# Searching crystals that contain zinc for a given effective electron mass

Problem: which of the 13 crystals that contain zinc has an effective electron mass of 0.341 mₑ, to within 0.040 mₑ? The effective electron mass is calculated with PBEsol in Quantum ESPRESSO, one candidate at a time. For reference, earlier calculations provide the minimum direct gap of every candidate:

```
candidate                  minimum direct gap (eV)
Zn4Te3Se (Pmm2)                              0.999
LiZnF3 (cubic perovskite)                    5.444
Zn3Te2S (P3m1)                               0.353
CaZnSe2 (P3m1)                               1.360
CaZnC2O6 (R-3)                               4.989
ZnCd3Se4 (Pm)                                0.569
MgZn3Se4 (I-42m)                             1.527
MgZn6O7 (R3m)                                0.809
MgZn2CdSi2O8 (C2)                            2.645
LiZnAlF6 (P312)                              6.145
Mg5ZnO6 (Cmmm)                               3.840
ZnPbSe2 (R3m)                                1.353
Sc4ZnAs4S (R3m)                              1.112
```

In earlier results for crystals that contain zinc, the minimum direct gap and effective electron mass mostly rise together, a larger minimum direct gap going with a larger effective electron mass. This shapes the choice. We begin with Zn3Te2S, which gives 0.106 mₑ. Too low. We therefore take Zn4Te3Se, whose minimum direct gap is larger (0.999 eV), and obtain 0.086 mₑ. The result for Zn4Te3Se moved away from the target, against the rule of thumb, so the minimum direct gap is not all that counts. The search continues. Since the value falls short of the target, we choose a larger minimum direct gap: MgZn3Se4 (1.527 eV), which gives 0.117 mₑ. From the last two results, a straight line places the target at about 5.342 eV in minimum direct gap. We take LiZnF3 (5.444 eV) and obtain 0.504 mₑ. Linearly, the target corresponds to a minimum direct gap of about 3.794 eV. Among the remaining crystals, Mg5ZnO6, with 3.840 eV, is nearest. It gives 0.325 mₑ. Result: Mg5ZnO6 gives 0.325 mₑ, which meets the target. Five runs were needed in all.